The question is which of 10 crystals that contain selenium has a density of 4.9 g/cm³, within 0.1 g/cm³. The density is calculated with LDA in CP2K, one candidate at a time.

For each candidate the mean atomic mass is already available:

| candidate | structure | mean atomic mass (u) |
|---|---|---|
| Zn6Te4SeS | P-4m2 | 84.48 |
| Sn4SeS7 | Cm | 64.85 |
| Ti2Sn2SeS7 | P3m1 | 53.05 |
| MgAl2Se2S2 | R-3m | 42.90 |
| Sb2TeSeS | R3m | 96.43 |
| Sc3BiTe5Se | Cm | 106.08 |
| Sn4TeSe2S | Pmmm | 99.06 |
| SnPbSeS | Pmm2 | 109.24 |
| MgPbSeS | Pmm2 | 85.63 |
| CdHgTeSe | Pmm2 | 129.89 |

Looking at earlier results for crystals that contain selenium, the ones with a higher mean atomic mass mostly show a higher density, so the mean atomic mass serves as a guide in the choice.

First up is Sn4TeSe2S, with a density of 6.3 g/cm³. That is too high, so the next candidate should have a lower mean atomic mass: Sn4SeS7, with 64.85 u. It gives 4.9 g/cm³. So this crystal is the one, found after two runs.